# Search for a target effective hole mass among crystals of two elements

Calculations with LDA in FLEUR MaX-R8.1 determine the effective hole mass of 11 crystals of two elements, one at a time, until one comes to 1.39 mₑ, within 0.03 mₑ. Geometries were taken from a prior relaxation with rev-vdW-DF2. Below is the minimum direct gap of each candidate, taken from earlier calculations.

| candidate | minimum direct gap (eV) |
|---|---|
| PbI2 (R-3m) | 2.0 |
| PbO (P4/nmm) | 2.1 |
| MgCl2 (CdI2 type) | 5.1 |
| PbS (Cmcm) | 0.9 |
| MoSe2 (P6_3/mmc) | 1.4 |
| MoS2 (P6_3/mmc) | 1.7 |
| Sn2S3 (Pnma) | 0.5 |
| SnCl2 (Pnma) | 3.2 |
| BN (R3m) | 4.5 |
| SnI2 (Pnma) | 1.8 |
| BN (Fmm2) | 4.4 |

Earlier results for crystals of two elements show that those with a larger minimum direct gap mostly have a larger effective hole mass. This trend guided the choice of candidates. SnI2 comes first and gives an effective hole mass of 0.96 mₑ. With the value too low, the next candidate is SnCl2, with a larger minimum direct gap (3.2 eV). It yields 1.40 mₑ. This is the crystal that was looked for, and the search ends.